The question was which of 12 crystals of four elements had a density of 5.196 g/cm³, within 0.200 g/cm³. The density was calculated with PBE in VASP, one candidate at a time.

The mean atomic mass of each candidate was already known and is listed in the following table.

```
candidate           mean atomic mass (u)
ZrTi2PbS6 (P4/mmm)                 58.65
Zr2VMoN4 (P4mm)                    48.17
Cd3HgSe2S2 (Pmm2)                  94.99
FeH4Cl2O2 (C2/m)                   18.09
AlGa2In9As12 (Cm)                  87.45
ScAlGa2O6 (R-3)                    30.74
AlGa7As7P (Cm)                     66.90
Ga2Ag2SeS3 (C2)                    66.29
AlIn3Sb3As (Pmmm)                 101.46
AlIn2As2N (P3m1)                   70.08
LiOsPb2O6 (Fm-3m)                  70.76
RbKCd2O3 (R-3m)                    56.77
```

Earlier results for crystals of four elements had shown that those with a higher mean atomic mass mostly had a higher density, and this guided the choice.

The first crystal calculated was FeH4Cl2O2. Its density came out at 2.291 g/cm³. The value lay below the target. The next candidate therefore had a higher mean atomic mass: ZrTi2PbS6, with 58.65 u, which gave 4.798 g/cm³. A linear estimate from the last two results placed the target near a mean atomic mass of 65.09 u. The closest remaining candidate was Ga2Ag2SeS3, with 66.29 u, which gave 4.798 g/cm³. Since the result was too low, the search moved to AlIn2As2N, a crystal with a higher mean atomic mass of 70.08 u. Its value was 5.153 g/cm³. This result met the target of 5.196 g/cm³ within the tolerance, so the crystal sought had been identified after four runs.